To find which of 8 crystals that contain silicon has a lattice thermal conductivity at 300 K of 30.8 W/(m K) within 2.0 W/(m K), calculations with PBEsol in the unnamed plane-wave code were carried out candidate by candidate. The transverse speed of sound of each candidate, as known from earlier calculations, is listed in the following table.

| candidate | transverse speed of sound (km/s) |
|---|---|
| CuSi2P3 (Imm2) | 4.1 |
| SiO2 (rutile) | 7.0 |
| Si3GeO8 (C2/m) | 6.2 |
| CdAg2SiTe4 (I-42m) | 1.6 |
| Si7Ge (P-43m) | 4.7 |
| SiGePb (C2/m) | 2.1 |
| Si3Ge5 (P-43m) | 3.6 |
| AgSi2P3 (Imm2) | 3.3 |

Among crystals that contain silicon, a higher transverse speed of sound has been found in earlier results to go mostly with a higher lattice thermal conductivity at 300 K, and the choice of candidates was guided accordingly.

The search was begun with Si7Ge, for which 54.8 W/(m K) was obtained.

This result is too high, so a candidate with a lower transverse speed of sound was taken next: AgSi2P3, with a transverse speed of sound of 3.3 km/s. It gave 12.9 W/(m K).

According to a linear estimate, a transverse speed of sound of about 3.9 km/s is required. The nearest candidate left is CuSi2P3, at 4.1 km/s, which gave 27.8 W/(m K).

A transverse speed of sound between 4.1 km/s and 4.7 km/s was indicated for the wanted crystal by the results obtained so far and by the rule that guided the search. No remaining candidate has a transverse speed of sound within that range, and the search was concluded with no crystal found after three runs. The closest value among the crystals examined was 27.8 W/(m K), for CuSi2P3.